The question is at which pressure the volume per atom of Co2PtMo (I4/mmm) reaches 12.668 Å³, within 0.030 Å³. It is answered by calculations with PET-OMat-S in UPET 0.3.1. At settings other than 0, 2.5, 5, 7.5 and 10 GPa, no runs could be done.

At 10 GPa, the first calculation yields 12.536 Å³.
It is known that pressure lowers the volume per atom. With the current value too low, the search therefore moves to 7.5 GPa, where the result is 12.657 Å³.
This lies within the tolerance, and the search ends after two runs.